### Search among crystals that contain tin for a set density

This memo tracks a search over 13 crystals that contain tin. Target density: 9.36 g/cm³, within 0.30 g/cm³. Runs use PBEsol in VASP 6.6.1, one crystal at a time. The mean atomic mass of each candidate is already known:

```
candidate             mean atomic mass (u)
GaCoSn (I4mm)                        82.46
Si3Sn2C (Cm)                         55.61
Li2SnBr4Cl2 (I4/mmm)                 58.12
Rb2HgSnTe4 (I-42m)                  125.08
Hf2CoAuSn2 (R3m)                    141.72
InHgSnO4 (Pmc2_1)                    71.16
HfSnPb2O6 (I4mm)                     80.76
Cu3AuSn4 (P-3m1)                    107.81
Hg2SnS3 (Immm)                      102.68
Ag3AuSn4 (P2/m)                     124.43
GeSnPb2Se2S2 (Pm)                   103.48
Au3Pd3Sn2 (R-3m)                    143.45
TiSn3O8 (P2)                         44.33
```

Guide for the choice: among crystals that contain tin, a higher mean atomic mass has mostly come with a higher density in earlier results.

First candidate: GeSnPb2Se2S2. Its density is 6.72 g/cm³.

The value falls short. A crystal with a higher mean atomic mass should help. Hf2CoAuSn2, at 141.72 u, gives 11.81 g/cm³.

Linear estimate from the last two results: mean atomic mass near 123.31 u. Closest remaining candidate: Ag3AuSn4, at 124.43 u. Result: 9.19 g/cm³.

That matches the target of 9.36 g/cm³. This is the crystal sought.